For ZrSi2GeSn2N8 (Pm), the question is which strain along [001] under uniaxial stress yields a density of 4.792 g/cm³, within 0.006 g/cm³. The answer is sought through MACE-MPA-0 calculations performed with MACE. Calculations are available only at the following settings: -4.5, -3, -1.5 and 0 %.

The first run, at 0 %, gives 4.766 g/cm³.

At this stage the result is too low. It is known that stretching a crystal usually lowers its density. The search therefore moves to -1.5 %, where the value is 4.794 g/cm³. The value is sufficiently close to the target of 4.792 g/cm³, and the search is complete after two runs.